## Searching crystals of space group P4/mmm for a given effective hole mass

Let's find a crystal among 10 crystals of space group P4/mmm whose effective hole mass is 1.05 mₑ, within 0.05 mₑ. We run Quantum ESPRESSO with PBEsol on one candidate at a time.

The table below lists the band gap for each candidate, taken from earlier calculations.

| candidate | band gap (eV) |
|---|---|
| CaZrAl2O6 | 1.768 |
| ZrPbSeO2 | 0.901 |
| YAlN2 | 0.481 |
| BaNa4S2Br2 | 2.081 |
| SrZrAl2O6 | 1.740 |
| Sr3HfTi2O9 | 1.805 |
| K2IBr | 4.042 |
| KLiBr2 | 3.934 |
| Ti3SnPb2O9 | 1.274 |
| SrLi4Se2Br2 | 2.572 |

To choose the next candidate, we lean on earlier results for crystals of space group P4/mmm, which show that those with a larger band gap mostly have a larger effective hole mass.

The first candidate is YAlN2, which gives 0.22 mₑ.

As the result falls short of the target, SrLi4Se2Br2, with a larger band gap of 2.572 eV, is calculated next and gives 0.77 mₑ.

A straight line through the last two results puts the target at a band gap of about 3.637 eV. Of the crystals left, KLiBr2 comes closest with 3.934 eV, and it gives 1.03 mₑ.

This is the crystal we were looking for, so the search ends here.